The task is to locate the share of Ce replaced by Zr for which the lattice parameter a of CeO2 (fluorite) equals 5.3104 Å, with a tolerance of 0.0200 Å. All runs use PBEsol in the unnamed plane-wave code. Runs can be carried out at 0, 25, 75 and 100 %, and at no other settings.

The first run, at 100 %, gives 5.0641 Å. Because the opening run at the extreme end of the range already produced a value below the target, the search could move in one direction only. At 75 % the result was 5.1488 Å.

A linear estimate based on the last two results gives about 27 %. At 25 %, the nearest available setting, the value is 5.3163 Å. The result is close enough to the target value of 5.3104 Å, so the search ends after three runs.

The runs described above are listed below in the order in which they were carried out.

```
share replaced (%)   a (Å)
100                 5.0641
75                  5.1488
25                  5.3163
```